### Adjusting the band gap of InHO2 (Pmn2_1) by biaxial strain in the (001) plane

The question for InHO2 (Pmn2_1) is at which biaxial strain in the (001) plane its band gap reaches 2.772 eV, within 0.005 eV. We answer it with r2SCAN+D4 calculations in VASP 6.6.1. We cannot choose the setting freely, because runs are possible only at -3.6, -2.4, -1.2 and 0 %.

The first run, at 0 %, gives 2.601 eV.

Since the first run, made at the end of the range, gave a value that was too low, every setting that could raise it lies on the same side. We take -2.4 % next and find 2.759 eV.

That step was not large enough, although the direction was correct. At -3.6 %, further along, the result is 2.772 eV.

The result therefore meets the target of 2.772 eV within the tolerance, and we end the search.